### Searching lithium-doped crystals that contain tellurium for a chosen maximum gap near the Fermi level

We looked among 8 lithium-doped crystals that contain tellurium for one whose maximum gap near the Fermi level came to 0.5 eV, within 0.1 eV, calculating one candidate after another with r2SCAN in VASP 6.6.1. Earlier calculations had already given the change in volume per atom of each candidate, as listed below.

| candidate | crystal structure | defect | change in volume (%) |
|---|---|---|---|
| Be3Te2S | Cc | Li-doped, cell of 36 atoms | 1.1 |
| HgCdTe2 | R3m | Li-doped, cell of 28 atoms | -1.5 |
| Mg2Cd3Te5 | R3m | Li-doped, cell of 30 atoms | -0.8 |
| MgCdHgTe3 | P3m1 | Li-doped, cell of 24 atoms | -1.2 |
| GaAgTe2 | I-42d | Li-doped, cell of 32 atoms | -0.3 |
| ZnHgTeS | R3m | Li-doped, cell of 28 atoms | -1.8 |
| CdTe | zinc blende | Li-doped, cell of 32 atoms | -1.1 |
| Cd5Te4S | R3m | Li-doped, cell of 30 atoms | -1.8 |

Earlier results for lithium-doped crystals that contain tellurium showed that those with a larger change in volume per atom mostly had a larger maximum gap near the Fermi level, and this guided the choice.

The calculation for Li-doped Be3Te2S, the first candidate, gave 2.2 eV. Too high, and the search moved to a smaller change in volume per atom, choosing Li-doped HgCdTe2 (-1.5 %), which gave 0.6 eV. This crystal met the target, and the search ended there.